Finding a crystal with a chosen band gap among crystals that contain hafnium

PBEsol calculations in GPAW 26.7.0, one candidate at a time, are used to find which of 11 crystals that contain hafnium has a band gap of 4.95 eV to within 0.20 eV. The calculations used structures previously relaxed with PBE. Candidates with their known mean atomic mass:

| candidate | mean atomic mass (u) |
|---|---|
| BaHf2SnO6 (P4/mmm) | 70.90 |
| MgHfO3 (R3c) | 50.16 |
| HfTiSiGe (Pmmm) | 81.77 |
| Cs2HfWCl6 (P-3m1) | 84.09 |
| HfSi2O6 (C2) | 36.74 |
| Hf2Ta3C5 (C2/m) | 95.99 |
| HfSiSn2O8 (C2) | 47.67 |
| HfO2 (fluorite) | 70.16 |
| LiHf2GaO6 (P4/mmm) | 52.96 |
| Hf2Ti3W3Si8 (Pmm2) | 79.80 |
| HfNbN2 (P-6m2) | 74.85 |

The choice of candidates follows a trend seen earlier for crystals that contain hafnium. Those with a higher mean atomic mass mostly have a smaller band gap.

Run 1, Cs2HfWCl6: 0.53 eV. Too low, so a crystal with a lower mean atomic mass is next: HfSiSn2O8 (mean atomic mass 47.67 u). It gives 3.08 eV. The result is too low. Moving to a lower mean atomic mass, HfSi2O6 at 36.74 u gives 4.98 eV. This crystal is the one that was looked for, and the search ends.